The aim of this search is to identify, among 9 crystals that contain magnesium, one whose band gap equals 5.4 eV to within 0.2 eV. Each candidate was calculated individually with VASP 6.6.1 at the HSE06+D3(BJ) level. The crystal structures had previously been relaxed with r2SCAN. The following table gives the known mean atomic mass for every candidate.

```
candidate        structure  mean atomic mass (u)
MgSnO3                 R32                  38.2
Mg2Pb         antifluorite                  85.3
MgZnGeS4              Imma                  41.5
MgAg2HgAs2S6            P1                  65.2
Mg4TeSeS2             P3m1                  46.0
Mg5TeSeS3             Imm2                  42.4
MgZnSi2O6             C2/c                  24.2
MgHgSe2               P3m1                  95.7
Mg5Zn3Se4S4             Cm                  47.6
```

Among crystals that contain magnesium, a higher mean atomic mass has in earlier results mostly gone with a smaller band gap. The selection of candidates was guided accordingly.

1. Starting with Mg2Pb, the calculated band gap is 0.2 eV.
2. Being below the target, this result points to a lower mean atomic mass. MgZnSi2O6, with 24.2 u, was therefore calculated next and gives 6.0 eV.
3. From the last two results, a linear estimate gives a mean atomic mass of approximately 30.5 u. Among the candidates not yet calculated, MgSnO3 (38.2 u) is nearest, and its value is 4.0 eV.

The search ended without success. Judging from the values already computed and from the rule by which candidates were chosen, a suitable crystal would have its mean atomic mass in the range 24.2 u to 38.2 u. No remaining candidate meets this condition. Of those calculated, MgZnSi2O6 came closest, at 6.0 eV.